At which share of C replaced by P does the lattice parameter a of HfSiC2 (P3m1) reach 3.3502 Å, within 0.0040 Å? Calculations with SevenNet-0 in SevenNet 0.13.0 are used to find it. Only the settings 0, 5.56, 8.33 and 16.67 % are available for runs.

The search begins at 8.33 %, which gives 3.3877 Å. This is above the target. One run does not show which way to go, so a second run is made at 16.67 %. It gives 3.4308 Å. A linear estimate from the last two runs puts the target near 1.1 %. The next run is at 0 %, the closest setting available, and gives 3.3525 Å. That meets the target of 3.3502 Å. Search complete.